We searched 12 crystals that contain cobalt for one with a formation energy of -2.28 eV/atom (within 0.10 eV/atom). Candidates were calculated one after another with PBE+U in VASP. The table below gives the known mean atomic mass of each candidate.

```
candidate            mean atomic mass (u)
Ta2VCo2O8 (C2/c)                       51
GdCo3Ge2 (P-62m)                       80
Ba2ScCoO5 (Imma)                       51
GdIn4Co9 (I4/mcm)                      82
LiCoNiF6 (P4_2nm)                      27
Gd3Co3C (Fd-3m)                        94
K2Co2O3 (P2_1/c)                       35
Rb4VCoO6 (Amm2)                        46
NaCoRhF6 (P4_2nm)                      33
Mg2Ta2Co2O9 (P-3c1)                    45
Gd2MgCo6Ni3 (R3m)                      72
Fe2CoAg3O6 (C2/m)                      49
```

Among crystals that contain cobalt, a higher mean atomic mass had mostly gone with a higher formation energy in earlier results, and we chose candidates accordingly. The search began with GdIn4Co9. Its formation energy was 0.07 eV/atom. Since the result was too high, we chose K2Co2O3, with a lower mean atomic mass (35 u). Its result was -1.38 eV/atom. This was too high, so a crystal with a lower mean atomic mass came next: LiCoNiF6, whose mean atomic mass is 27 u. It gave -2.49 eV/atom. Following a straight line through the last two points, we aimed for a mean atomic mass of about 29 u. The nearest remaining crystal, NaCoRhF6 at 33 u, gave -2.31 eV/atom. The target was met by NaCoRhF6 at -2.31 eV/atom.